Target mean nearest-neighbour distance of CaZrO3 (cubic perovskite): scan over pressure

The aim was to find the pressure at which the mean nearest-neighbour distance of CaZrO3 (cubic perovskite) reached 2.226 Å, within 0.001 Å. This was answered with PET-OMat-S calculations in UPET 0.3.1. The set of settings was fixed in advance at 0, 1.5, 3 and 4.5 GPa, so runs could be made at these values only.

A first run at 0 GPa gave 2.240 Å. The value so far was too high. Since pressure usually brings the atoms closer together, the next run used 1.5 GPa, which gave 2.233 Å.

The last two runs, joined by a straight line, met the target near 3.0 GPa. The next run used 3 GPa, as near as was available, and gave 2.226 Å. The result fell within the tolerance, and no further runs were needed.